# Finding the share of P replaced by As that gives AlP (zinc blende) a chosen density

We want the share of P replaced by As at which AlP (zinc blende) has a density of 2.648 g/cm³. A deviation of up to 0.060 g/cm³ is acceptable. The calculations use PET-OMat-S in UPET 0.3.1. Only the settings 0, 25, 50, 75 and 100 % are open to us.

We begin at 0 %. The result is 2.303 g/cm³. The first run used an extreme setting. Its value is too low. Only settings on one side remain. The next run uses 25 %. It gives 2.662 g/cm³. The target was 2.648 g/cm³. This result lies within the tolerance, so we stop after two runs. Interpolation gives about 24.0 % as the setting for exactly 2.648 g/cm³.